Calculations with PET-OMat-S in UPET serve to find the biaxial strain in the (0001) plane at which the in-plane stress of Ba3C (P6_3/mcm) equals 0.148 GPa within 0.020 GPa. Calculations are available only at -1, -0.5, +0.5 and +1 %.

Starting at -1 %, the result is -0.209 GPa.

It is known that more stretching needs more tensile stress. As the current value is too low, the next run uses -0.5 % and gives -0.175 GPa.

The last step went the right way but not far enough, so the next run is at +0.5 %. It gives 0.145 GPa.

The result meets the target of 0.148 GPa within the tolerance, so the search stops here.